The question here is at which biaxial strain in the (001) plane the volume per atom of Mo5SiB2 (I4/mcm) reaches 12.736 Å³, within 0.030 Å³. We answer it with MACE-MPA-0 calculations in MACE. You can choose from -2.4, -1.2, 0, +1.2 and +2.4 %. Other settings cannot be run.

At 0 %, the first calculation comes out at 12.582 Å³. The current result is too low. It is known that stretching a crystal usually gives it more volume, so the search continues with +2.4 %. This gives 12.856 Å³.

A straight line through the last two runs reaches the target at about +1.3 %. The nearest available setting is +1.2 %, which gives 12.716 Å³. That is close enough to 12.736 Å³, and the search ends after three runs.

All runs are summarised in the following table, kept in the order in which they ran.

```
strain (%)  volume per atom (Å³)
0                         12.582
2.4                       12.856
1.2                       12.716
```